For ZrTaC2 (Pmm2), we search for the biaxial strain in the (001) plane that brings the mean nearest-neighbour distance to 2.232 Å, allowing a deviation of 0.002 Å. All runs use PBEsol in VASP. Only the following settings are available for runs: -2.25, -1.5, -0.75 and 0 %.

A first calculation at 0 % yields 2.250 Å. At this stage the value is too high. Physics helps with the next step: stretching a crystal usually moves its atoms apart. We therefore choose −1.5 %, which gives 2.231 Å. That is within the tolerance, and the search is complete. For the exact value of 2.232 Å, interpolation between the runs gives a setting of about −1.421 %.